Tuning the lattice parameter b of ZnCd3S4 (Cm) by share of Zn replaced by Hg

We search for the share of Zn replaced by Hg that brings the lattice parameter b of ZnCd3S4 (Cm) to 4.06 Å. The tolerance is 0.01 Å. All runs use r2SCAN in VASP. Runs are possible only at 0, 33.3, 66.7 and 100 %.

The first run, at 66.7 %, gives 4.14 Å. This is too high. One run does not show which way to go. A second run at 0 % gives 4.06 Å. The result lies within the tolerance. No further runs are needed.